Candidates among crystals of three elements for a required effective electron mass

An effective electron mass of 0.65 mₑ, to within 0.04 mₑ, is sought among 9 crystals of three elements. One candidate at a time is calculated with WC in FLEUR. All crystal structures had first been relaxed with PBEsol before the values were calculated.

The table below lists the candidates together with their band gap, as obtained in earlier calculations.

| candidate | structure | band gap (eV) |
|---|---|---|
| ScInN2 | P-4m2 | 1.2 |
| ScAlN2 | R3m | 3.0 |
| YAlN2 | P-4m2 | 0.8 |
| TaCu3S4 | P-43m | 1.9 |
| ZrGeO4 | P-4m2 | 1.0 |
| Sc2AlN3 | I-4m2 | 2.0 |
| InBN2 | P-4m2 | 0.8 |
| Ca2AsCl | P3m1 | 1.7 |
| CaClF | P4/nmm | 5.5 |

The choice is guided by earlier results for crystals of three elements, in which the effective electron mass is mostly larger where the band gap is larger.

1. The search is begun with YAlN2, for which 0.29 mₑ is obtained.
2. Since the result is too low, a larger band gap is required. The candidate Ca2AsCl (1.7 eV) gives 0.32 mₑ.
3. As the value lies below the target, ScAlN2 is selected, having a larger band gap of 3.0 eV. It gives 1.76 mₑ.
4. A straight line through the last two results puts the target at a band gap of about 2.0 eV. Of the remaining candidates, Sc2AlN3 comes nearest (2.0 eV) and gives 0.65 mₑ.

This crystal is accordingly taken as the one that was looked for, and no further crystals are examined.